The biaxial strain in the (0001) plane at which BaSr2Ti3O9 (P-3m1) reaches a chosen strain normal to the plane

At which biaxial strain in the (0001) plane does the strain normal to the plane of BaSr2Ti3O9 (P-3m1) reach -0.5 %, within 0.1 %? To answer this I ran calculations with rigid-ion Morse in LAMMPS 22 Jul 2025. Runs are possible only at the following settings: -2, -1, +1 and +2 %.

The starting point was +2 %, where the result was -0.9 %.

It is known that a crystal that is stretched in a plane usually gets thinner across it. As the value was too low, the next run used -1 %, and the result was 0.5 %.

Drawing a straight line through the last two results, one arrives at about +1.1 %. The closest setting available is +1 %, and it gave -0.5 %.

With this result the target is met within the tolerance, after three runs.